## Searching among crystals of space group R3m that contain sulfur for a target minimum direct gap

Among 14 crystals of space group R3m that contain sulfur, we search for one with a minimum direct gap of 0.645 eV within 0.100 eV, calculating each candidate separately with r2SCAN in the unnamed plane-wave code. Before these calculations, the structures were relaxed with a different method, PBEsol.

The candidates and their known mean atomic masses are listed in the table.

```
candidate,mean atomic mass (u)
Mg4CdS5,36.99
Zn4CdS5,53.42
Zn5Te3S2,77.38
GeSnSeS,75.59
ZnS,48.72
Mg2Zn3S5,40.51
ZnHgSeS,94.25
Cd5TeSeS3,86.48
Pb5TeSeS3,133.88
Mg5Zn3S8,35.88
GeSn4Te2S3,89.88
Zn5Se2S3,58.10
MgZn4Se4S,63.38
Cd5Se2S3,81.62
```

For crystals of space group R3m that contain sulfur, earlier results show that a higher mean atomic mass mostly goes with a smaller minimum direct gap, and the choice of candidates followed this trend.

We start with ZnS, which gives a minimum direct gap of 2.819 eV.

Since the value is too high, the next candidate is ZnHgSeS, with a higher mean atomic mass of 94.25 u. Its result is 0.665 eV.

The search stopped here, since this crystal gives the required value within the tolerance.